**Selecting one of the crystals that contain tungsten by its minimum direct gap**

A minimum direct gap of 0.868 eV, within 0.020 eV, is sought among 11 crystals that contain tungsten. Candidates are calculated one after another with PBE+D3(BJ) in VASP 6.6.1. For each candidate, the volume per atom was calculated earlier. These values appear below.

| candidate | volume per atom (Å³) |
|---|---|
| WMo3S8 (P-6m2) | 17.3 |
| W2Mo2Se7S (Pm) | 19.5 |
| WMoTe3Se (P3m1) | 23.0 |
| WMoTe2S2 (P3m1) | 20.3 |
| W2Se3S (P2_1/m) | 19.3 |
| W2Se3S (Pmn2_1) | 19.3 |
| W3MoS8 (R3m) | 17.3 |
| W2TeSe3 (Pmn2_1) | 21.1 |
| W2TeS3 (P-3m1) | 19.0 |
| W2TeSe3 (Pmc2_1) | 21.0 |
| WMo3S8 (Imm2) | 17.3 |

Earlier results for crystals that contain tungsten show that those with a larger volume per atom mostly have a smaller minimum direct gap. This trend guided the choice of candidates.

First, WMoTe2S2 is tried. It gives a minimum direct gap of 1.351 eV.

This exceeds the target. W2TeSe3 (Pmn2_1) is chosen next, since its volume per atom of 21.1 Å³ is larger. The result is 0.874 eV.

The crystal meets the condition. The search took two runs.